Which of the crystals of space group P-6m2 has the wanted formation energy?

Here the question was which of 9 crystals of space group P-6m2 reaches a formation energy of -2.04 eV/atom, to within 0.07 eV/atom. The candidates were done one after another with PW91 in GPAW. The mean atomic mass of every candidate was known beforehand. Here it is:

| candidate | mean atomic mass (u) |
|---|---|
| NbW2C3 | 82.77 |
| AlGaIn2O6 | 42.23 |
| ZrHfN2 | 74.43 |
| ZrTiN2 | 41.78 |
| AlGaIn2Se6 | 80.02 |
| CuScO2 | 35.12 |
| TaNbCo6 | 78.43 |
| AlGaIn2S6 | 51.87 |
| Mg3ZnO4 | 25.29 |

Among crystals of space group P-6m2, a higher mean atomic mass has mostly gone with a higher formation energy in earlier results. I used that to guide the choice.

The first candidate is NbW2C3, and its formation energy comes out at -0.13 eV/atom. Too high, so the next choice is a crystal whose mean atomic mass is lower. That is CuScO2, at 35.12 u, and it comes out at -2.06 eV/atom. This is close enough to the target of -2.04 eV/atom, so the search ends here, after two runs.